**Determination of the biaxial strain in the (0001) plane at which TaWSe2S2 (P3m1) attains a prescribed density of states near the Fermi level**

The biaxial strain in the (0001) plane at which the density of states near the Fermi level of TaWSe2S2 (P3m1) reaches 0.434 states/eV per atom, within 0.002 states/eV per atom, is determined from calculations with PBE+D3(BJ) in GPAW. Runs can be carried out at -4.5, -3, -1.5 and 0 % and at no other settings.

Starting at 0 %, the calculation yields 0.430 states/eV per atom. With the first run placed at the extreme setting and its value too low, all remaining candidates lay on one side. Of these, −3 % was calculated next and yielded 0.457 states/eV per atom. Since the results at −3 % and 0 % bracket the target, an intermediate setting, −1.5 %, is chosen. It yields 0.435 states/eV per atom. This is within the tolerance of the target, 0.434 states/eV per atom, and the search was ended after three runs. Interpolating between the results, a value of exactly 0.434 states/eV per atom corresponds to a setting of approximately −1.20 %.